Screening crystals of space group Pm for a specified volume per atom

Which of 15 crystals of space group Pm has a volume per atom of 16.6 Å³, within 0.6 Å³? We calculate the volume per atom with PET-OMat-S in UPET, one candidate at a time. For every candidate the mean atomic mass is already known. The table gives it.

| candidate | mean atomic mass (u) |
|---|---|
| Zn3CdSO3 | 48.58 |
| In2Ag3Au | 125.04 |
| FeMoBiP | 97.94 |
| AlAuIr3B7 | 73.02 |
| Cr2Pd3Pt5 | 139.87 |
| AlIn7AsP7 | 70.15 |
| PdIrGe | 123.76 |
| Ni3Pd2PtSiGe2 | 84.15 |
| Co2Ni4PtIrSi8 | 60.29 |
| Sb2Te2Se | 115.54 |
| NbVRu2O8 | 39.50 |
| Si3Ge2PbC2 | 57.59 |
| Cr3TeO8 | 34.30 |
| NiCu3Ag2Sn2 | 87.81 |
| FeCo3B4 | 34.49 |

The choice of candidates draws on earlier results for crystals of space group Pm: within this group, a larger volume per atom mostly accompanies a higher mean atomic mass.

1. For Co2Ni4PtIrSi8, our first candidate, the calculation yields 12.8 Å³.
2. We are below the target and move to Ni3Pd2PtSiGe2, whose mean atomic mass of 84.15 u is higher. This gives 13.7 Å³.
3. The value lies below the target. We therefore choose FeMoBiP, with a higher mean atomic mass of 97.94 u, and obtain 17.0 Å³.

The search ends with FeMoBiP, whose value of 17.0 Å³ matches the target.